The pressure required for a prescribed mean nearest-neighbour distance in NbAl2 (I4/mmm)

The aim is to find the pressure at which the mean nearest-neighbour distance of NbAl2 (I4/mmm) equals 2.6730 Å to within 0.0030 Å. I use PBEsol calculations carried out with VASP. For this question I was limited to 0, 3, 6 and 9 GPa.

I start at 0 GPa and obtain 2.7340 Å. At this point my result was too high. It is known that pressure usually brings the atoms closer together, so the next setting I chose was 6 GPa, and it yielded 2.6914 Å. The last two runs, joined by a straight line, put the target at roughly 8.6 GPa. At 9 GPa, the nearest available setting, I find 2.6730 Å. The result agrees with 2.6730 Å within the tolerance, which concluded the search. In total I made three runs.

All calculations described above appear in the following table, in the order they were made.

| pressure (GPa) | mean nearest-neighbour distance (Å) |
|---|---|
| 0 | 2.7340 |
| 6 | 2.6914 |
| 9 | 2.6730 |